At which isotropic strain does the shortest interatomic distance of BAs (zinc blende) reach 2.023 Å, within 0.004 Å? We answer this with calculations using PBEsol in the unnamed code. Runs are available at -3, -2.5, -2, -1.5, -1, -0.5, 0, +1, +1.5, +2, +2.5 and +3 % and at no other settings.

We start at 0 % and get 2.064 Å. It helps to recall that stretching the lattice lengthens the bonds. With the value too high, this points us toward -2.5 %, which gives 2.013 Å. A straight line through the last two runs reaches the target at about -2.01 %. The nearest available setting is -2 %, which gives 2.023 Å. This result is close enough to the target, so the search stops after three runs.

To close this part, the following table gathers all the runs in the order they were carried out.

| strain (%) | shortest distance (Å) |
|---|---|
| 0 | 2.064 |
| -2.5 | 2.013 |
| -2 | 2.023 |